We searched 11 crystals that contain cobalt for a mean nearest-neighbour distance of 2.6261 Å within 0.0100 Å, running PBEsol in the unnamed code on one candidate at a time. The mean atomic mass was already known for each candidate and is listed below.

```
candidate	structure	mean atomic mass (u)
Co3Ni2Si10	C2/m	38.3
Fe6CoNi2Pd2Pt	Cm	76.6
Ti3Co2Cu	P4/mmm	54.2
Co6PtRh4Ir	P1	96.0
Co2IrSn3	Cmmm	111.0
ZrCo6Ge6	P6/mmm	67.7
Nd2CoO4	Fmmm	58.8
CoAuSn2	P-3m1	123.3
MnCoGe	P6_3/mmc	62.2
Fe3CoNi5Pt3	Pmmm	92.1
Ti3Co4Cu	R-3m	55.4
```

Among crystals that contain cobalt, earlier results had shown that the mean nearest-neighbour distance was mostly larger where the mean atomic mass was higher. We used this to pick candidates.

1. The mean nearest-neighbour distance of MnCoGe, the first candidate, was 2.3843 Å.
2. Since the result was too low, we chose Co2IrSn3, with a higher mean atomic mass of 111.0 u. It gave 2.6194 Å.

With this result the crystal was identified, and the search was complete.